Searching crystals of four elements for a given mean nearest-neighbour distance

Calculations with PBEsol in VASP are run on 10 crystals of four elements in turn. The aim is a mean nearest-neighbour distance of 2.942 Å. The tolerance is 0.040 Å.

The search uses the known mean atomic mass of each candidate, given below.

```
candidate            mean atomic mass (u)
Sr2TaInO6 (P2_1/c)                  56.70
LaAuBiSb (Pmm2)                    166.66
Ba3Al2SnO8 (Cm)                     50.90
Sr2TiSnS6 (P-3m1)                   53.42
Si2AsP3O14 (P1)                     22.40
MgSn2Pb3Se6 (P3m1)                 113.10
GaTlSeS (Fmmm)                      96.28
Zn4HgSe2S3 (Cm)                     71.62
CuGeBiSe (R3m)                     106.03
CsTlSn2Cl6 (P4/mmm)                 78.74
```

Earlier results cover crystals of four elements. They show that a higher mean atomic mass mostly comes with a larger mean nearest-neighbour distance. The workflow uses this to pick candidates.

Candidate one is Si2AsP3O14. It yields 1.581 Å. This result is too low. The next candidate therefore has a higher mean atomic mass. It is LaAuBiSb, with a mean atomic mass of 166.66 u. Its result is 3.059 Å. The value exceeds the target. A crystal with a lower mean atomic mass is chosen next: MgSn2Pb3Se6, at 113.10 u. It gives 2.949 Å. Its result matches the target of 2.942 Å within the tolerance. This crystal is the one sought.